### Finding the right biaxial strain in the (0001) plane for a chosen minimum direct gap in CdAs2O6 (P-31m)

At which biaxial strain in the (0001) plane does the minimum direct gap of CdAs2O6 (P-31m) reach 2.050 eV, to within 0.040 eV? Calculations with PW91 in FLEUR MaX-R8.1 can answer that. Before these calculations, the crystal structures had been relaxed with PBEsol. Not every setting is open to calculation. Runs can be carried out at 0, +1, +2 and +3 % only.

To begin with, a calculation at 0 % yields 2.546 eV. With the first run at a limit of the range and its value too high, the remaining candidates all lie on one side. Trying +2 % next gives 2.040 eV.

With that, the target of 2.050 eV is met within the tolerance after two runs. For exactly 2.050 eV, interpolation between the runs gives a setting of about +1.96 %.